## Searching crystals that contain aluminium for a target transverse speed of sound

Among 11 crystals that contain aluminium, one with a transverse speed of sound of 3.73 km/s is sought, within 0.07 km/s. The candidates are calculated one by one with MACE-MPA-0 in MACE.

For reference, the table gives the mean nearest-neighbour distance of all candidates. The numbers are from earlier calculations.

| candidate | structure | mean nearest-neighbour distance (Å) |
|---|---|---|
| Al4Ni2PtIr | Pmm2 | 2.515 |
| ScAl4Ga2InO12 | P1 | 1.858 |
| Al3In2CuO8 | Cm | 1.903 |
| Al2CoCu | R3m | 2.512 |
| GaAlAs2 | P3m1 | 2.482 |
| Al3NiRhIr | P3m1 | 2.552 |
| TaAlIr2 | P4/mmm | 2.656 |
| AlGa4Sb2As3 | Cm | 2.527 |
| Al2PN | P3m1 | 2.028 |
| AlFe2Mo | Heusler | 2.538 |
| AlIn2BSb4 | P-4m2 | 2.623 |

Candidates are chosen with one trend in mind. In earlier results for crystals that contain aluminium, those with a larger mean nearest-neighbour distance mostly show a lower transverse speed of sound. For AlIn2BSb4, the first candidate, the transverse speed of sound is 1.87 km/s. The value falls short of the target. The search moves to a smaller mean nearest-neighbour distance. Al3In2CuO8 has 1.903 Å and gives 3.38 km/s. This lies below the target. Next is ScAl4Ga2InO12, whose mean nearest-neighbour distance is smaller, at 1.858 Å. Its result is 4.09 km/s. The search stops with no crystal found. To fit, a crystal would need a mean nearest-neighbour distance of at least 1.858 Å and at most 1.903 Å. This follows from the results of three runs and from the rule used to pick candidates. No remaining candidate has such a mean nearest-neighbour distance. The nearest value came from Al3In2CuO8, which has 3.38 km/s.